The aim here is a density of 5.24 g/cm³ for ScAlGaN3 (Imm2), to within 0.02 g/cm³, by adjusting the biaxial strain in the (001) plane. Each trial is a calculation with LDA in GPAW. Only the following settings can be computed: -1, 0, +1 and +2 %.

We begin at 0 %, which gives 5.36 g/cm³. The value so far is too high. Since stretching a crystal usually lowers its density, the next setting to try is +2 %, on the side this points to. It gives 5.19 g/cm³. Drawing a straight line through the two most recent results points to about +1.4 %. We take the closest setting, +1 %, and get 5.27 g/cm³. Here the search comes up empty. The results for +1 % and +2 % lie on either side of 5.24 g/cm³, and there is no setting between them to try. Neither is within the tolerance, though +1 % is the closer one, with 5.27 g/cm³. Joining the two results with a straight line gives an estimate of about +1.4 %.

Here are the same runs again, set out in a table in the sequence in which they were done.

```
strain (%),density (g/cm³)
0,5.36
2,5.19
1,5.27
```